The question is at which biaxial strain in the (001) plane the minimum optical phonon frequency of AlNi (CsCl type) reaches 300.67 cm⁻¹, within 0.50 cm⁻¹. I answered it with PBEsol calculations in GPAW. Any run would have to use one of -1.5, -0.75, +0.75 and +1.5 %.

At -0.75 %, the first result is 304.81 cm⁻¹. That is too high. One run doesn't show which way to go, so I made a second one at +1.5 %. It gives 295.72 cm⁻¹.

The linear estimate from the last two runs is about +0.27 %. I used +0.75 %, the closest setting, and got 300.37 cm⁻¹. This one is within the tolerance. The search is finished.